### Adjustment of biaxial strain in the plane normal to [001] to reach a set band gap for MgTe (wurtzite)

The question was at which biaxial strain in the plane normal to [001] the band gap of MgTe (wurtzite) would be 2.36 eV, with a tolerance of 0.02 eV. It was answered by runs with LDA in the unnamed plane-wave code. At no setting other than 0, +0.6, +1.2, +1.8, +2.4 and +3 % was a run possible.

Starting at 0 %, the calculation returned 2.43 eV. At the outermost setting, the first run had returned a value above the target. The search continued on the one remaining side with +1.8 %, which gave 2.21 eV. A linear estimate from the last two runs gave about +0.57 %, and the calculation was therefore made at +0.6 %, the nearest setting, yielding 2.35 eV. The result lay within the tolerance around the target of 2.36 eV, so no further run was made.

Each of the runs described above appears in the table below, in the order in which it was made.

| strain (%) | band gap (eV) |
|---|---|
| 0 | 2.43 |
| 1.8 | 2.21 |
| 0.6 | 2.35 |